Determination of the pressure at which BiSbTe3 (P2/m) attains a given lattice parameter a

Calculations with rVV10 in the unnamed plane-wave code are used to determine the pressure at which the lattice parameter a of BiSbTe3 (P2/m) equals 7.6700 Å, within 0.0040 Å. Only a limited set of settings is available for the calculations, namely 0, 0.5, 1 and 1.5 GPa.

The first run, at 0 GPa, gives 7.6973 Å. The next setting is fixed by the observation that pressure usually shortens the lattice parameters. As the present value is too high, the run is made at 0.5 GPa. It gives 7.6704 Å. Since this lies within the tolerance, no further run is needed.